We search for the share of S replaced by Te at which the formation energy of WMo3Se3S5 (Pm) reaches −0.8779 eV/atom within 0.0300 eV/atom, using rev-vdW-DF2 calculations in Quantum ESPRESSO 7.5. The available settings are limited to 0, 20, 60, 80 and 100 %.

A first run at 80 % gives a value of −0.4357 eV/atom.

Since one run alone does not reveal the direction and the value is too high, we try 20 % next and obtain −0.7688 eV/atom.

The last two runs define a straight line that meets the target at about 0 %. We therefore calculate at 0 %, the nearest option, which gives −0.8787 eV/atom.

The search therefore ends after three runs, since the result falls within the tolerance.